Using revPBE in SIESTA, we look for the biaxial strain in the (0001) plane that brings the mean nearest-neighbour distance of YHSe (P-6m2) to 2.513 Å, allowing a tolerance of 0.002 Å. It should be kept in mind that the calculations were restricted to 0, +0.5, +1 and +1.5 %.

Starting at +0.5 %, the result is 2.498 Å. The current value is too low, and the physics offers a clear guide here: stretching a crystal usually moves its atoms apart. Following this, the search turns to +1 %, where the value is 2.507 Å. From a linear estimate based on the last two runs, the target should lie near +1.33 %. A run at the nearest available setting, +1.5 %, gives 2.517 Å. The settings +1 % and +1.5 % are neighbours in the available range, and the target of 2.513 Å lies between their results, yet neither result falls within the tolerance. The closest is +1.5 %, with 2.517 Å. A straight line between the two results would reach the target at about +1.30 %.

For reference, all of these runs are collected in the following table in the order they were made.

| strain (%) | mean nearest-neighbour distance (Å) |
|---|---|
| 0.5 | 2.498 |
| 1 | 2.507 |
| 1.5 | 2.517 |